**Locating a crystal with a specified density of states near the Fermi level among films that contain titanium**

To find a crystal among 14 films that contain titanium with a density of states near the Fermi level of 0.827 states/eV per atom, within 0.030 states/eV per atom, the candidates were calculated one by one with r2SCAN, using VASP.

Values of the mean nearest-neighbour distance for all candidates came from earlier calculations and are shown below.

```json
[
  {"candidate": "TiWSi2(100)", "crystal structure": "Pmn2_1", "film": "4.0 Å", "mean nearest-neighbour distance (Å)": 2.505},
  {"candidate": "Ti2AlCu(001)", "crystal structure": "P2_1/m", "film": "15.0 Å", "mean nearest-neighbour distance (Å)": 2.621},
  {"candidate": "Zr2HfTi3N6(100)", "crystal structure": "C2/m", "film": "14.0 Å", "mean nearest-neighbour distance (Å)": 2.121},
  {"candidate": "Ti3Al2Ga(100)", "crystal structure": "C2/m", "film": "12.6 Å", "mean nearest-neighbour distance (Å)": 2.767},
  {"candidate": "Ti2SiGe(010)", "crystal structure": "C2/m", "film": "9.1 Å", "mean nearest-neighbour distance (Å)": 2.612},
  {"candidate": "Ti2WMoC4(010)", "crystal structure": "C2/m", "film": "7.6 Å", "mean nearest-neighbour distance (Å)": 2.084},
  {"candidate": "TiTaSi2Ge2(110)", "crystal structure": "F222", "film": "6.3 Å", "mean nearest-neighbour distance (Å)": 2.463},
  {"candidate": "TiGaNi(10-10)", "crystal structure": "P-62m", "film": "11.6 Å", "mean nearest-neighbour distance (Å)": 2.459},
  {"candidate": "TiWO4(100)", "crystal structure": "Pmn2_1", "film": "4.3 Å", "mean nearest-neighbour distance (Å)": 1.838},
  {"candidate": "TiNbAl2Ru(110)", "crystal structure": "I4mm", "film": "6.5 Å", "mean nearest-neighbour distance (Å)": 2.588},
  {"candidate": "ZrTi2CN2(110)", "crystal structure": "I4/mmm", "film": "8.8 Å", "mean nearest-neighbour distance (Å)": 2.084},
  {"candidate": "TiPtSi2(100)", "crystal structure": "Pmn2_1", "film": "8.0 Å", "mean nearest-neighbour distance (Å)": 2.496},
  {"candidate": "TiAlNi2(110)", "crystal structure": "Heusler", "film": "4.1 Å", "mean nearest-neighbour distance (Å)": 2.393},
  {"candidate": "Ti3CN2(001)", "crystal structure": "I4/mmm", "film": "19.1 Å", "mean nearest-neighbour distance (Å)": 2.102}
]
```

In selecting candidates, I relied on the trend found earlier for films that contain titanium: those with a larger mean nearest-neighbour distance mostly showed a higher density of states near the Fermi level.

For the first candidate, TiPtSi2(100), the calculation gave a density of states near the Fermi level of 0.433 states/eV per atom. As the result lay below the target, Ti3Al2Ga(100) was taken next for its larger mean nearest-neighbour distance of 2.767 Å, and it gave 0.981 states/eV per atom. The last two results, joined by a straight line, pointed to a mean nearest-neighbour distance of about 2.691 Å. The nearest remaining candidate, Ti2AlCu(001) with 2.621 Å, gave 1.181 states/eV per atom. The calculation for Ti2AlCu(001) did not follow the rule of thumb and led away from the target, so the mean nearest-neighbour distance was not the only factor. Further candidates were then tried. As the result lay above the target, TiWSi2(100) was taken next for its smaller mean nearest-neighbour distance of 2.505 Å, and it gave 0.809 states/eV per atom. The search therefore ended with this crystal, which came within the tolerance of the target.